This search concerns SrSnS3 (Pnma) and its band gap. The target is 0.69 eV, with a tolerance of 0.01 eV. The setting to vary is the strain along [100] under uniaxial stress, and the runs use PBE+D3(BJ) in CP2K 2026.2. Calculations are available only at 0, +1.5, +3 and +4.5 %.

A first calculation at 0 % yields 0.64 eV. The first run was made at a setting at one end of the range, and its value was too low, so only settings on one side remain. The next run therefore uses +3 %, which gives 0.76 eV. A straight line through the last two runs reaches the target at about +1.2 %. The nearest available setting is +1.5 %. It gives 0.69 eV. That meets the target of 0.69 eV. No further runs are needed.